Using VASP 6.6.1 with PBE, a series of runs is made to locate the biaxial strain in the (010) plane at which the band gap of KLaSn2O6 (Amm2) matches 0.981 eV to within 0.030 eV. Calculations can be run only at the following settings: -2, -1, 0, +1 and +2 %.

A first calculation at 0 % returns 1.138 eV. This is above the target, and a single run does not show which way to move, so a second run is made at −2 %. It gives 1.380 eV. The last two points, joined by a straight line, meet the target at around +1.3 %. Taking the nearest available setting, +1 %, the result is 0.998 eV. With 0.998 eV at +1 %, the target of 0.981 eV is met. The search is complete after three runs.

The runs described above are listed in the table below in the order in which they were carried out.

```
strain (%)  band gap (eV)
0                   1.138
−2                  1.380
1                   0.998
```